This search looks for the biaxial strain in the (110) plane that brings the volume per atom of LaRhGe3 (I4mm) to 21.3 Å³. A deviation of up to 0.1 Å³ is accepted. All runs use optB88-vdW in CP2K 2026.2. Calculations could be carried out at -3, -1.5, 0, +1.5 and +3 % and at no other settings.

A first calculation at -3 % returns 20.2 Å³. The result so far is too low. It is known that stretching a crystal usually gives it more volume. The next run therefore uses -1.5 %. It gives 20.6 Å³. The last two runs suggest, on a straight line, a setting of about +1.1 %. The closest available choice is +1.5 %, which gives 21.3 Å³. The result falls within the tolerance. In total, the search took three runs.